Search over pressure for the target mean nearest-neighbour distance of TaAlRu2 (Heusler)

Runs with PET-OMat-S in UPET 0.3.1 determine at which pressure the mean nearest-neighbour distance of TaAlRu2 (Heusler) equals 2.6572 Å, within 0.0030 Å. Only the settings 0, 5, 10 and 15 GPa are available for runs.

Starting at 0 GPa, the calculation gives 2.6777 Å. The current result is too high, and pressure usually brings the atoms closer together. The next run therefore uses 10 GPa and yields 2.6425 Å. The last two runs, joined by a straight line, point to roughly 5.8 GPa. At 5 GPa, the nearest available setting, the result is 2.6593 Å. That is within the tolerance, which ends the search after three runs.